### Screening crystals of space group R-3m for a chosen formation energy

Which of 11 crystals of space group R-3m has a formation energy of 0.2283 eV/atom, within 0.0100 eV/atom? We answer this one candidate at a time. Each calculation uses PBE in CP2K 2026.2. Below, each candidate appears with its known mean atomic mass.

| candidate | mean atomic mass (u) |
|---|---|
| CoNiSi4 | 38.33 |
| Sc2AlAg5 | 82.03 |
| Y2Zn17 | 67.86 |
| PdRuSi4 | 53.30 |
| ReMo | 141.08 |
| TiMo3 | 83.93 |
| InAg3O2 | 78.40 |
| Ca2Zn3Si | 50.73 |
| In2SbP | 95.59 |
| B13C2 | 10.97 |
| MnCuSe2 | 69.11 |

Among crystals of space group R-3m, a higher mean atomic mass mostly goes with a higher formation energy. Earlier results show this. We use it to pick the next candidate.

1. The first calculation is for PdRuSi4. It yields -0.2248 eV/atom.
2. The value is too low. We choose In2SbP, whose mean atomic mass is higher, at 95.59 u. It returns -0.0083 eV/atom.
3. The result lies below the target. So we move to a higher mean atomic mass. ReMo, with 141.08 u, gives 0.2269 eV/atom.

This crystal is the one we were looking for. The search ends.